Calculations with SevenNet-l3i5 (SevenNet 0.13.0) were used to establish which share of Al replaced by In brings the volume per atom of Al2PN (R3m) to 14.91 Å³, with a tolerance of 0.30 Å³. Only the settings 0, 25, 62.5, 75 and 100 % were accessible in the calculations.

Starting at 100 %, the calculation yields 20.54 Å³. At the outermost setting the value already exceeded the target, which leaves settings on one side only. Of these, 62.5 % is run next, with a result of 18.56 Å³.

Moving in the same direction but further, to 25 %, yields 16.24 Å³. The linear estimate based on the last two runs is about 4 %. Running at the nearest available setting, 0 %, yields 14.77 Å³. This lies within the tolerance, so the search ends here.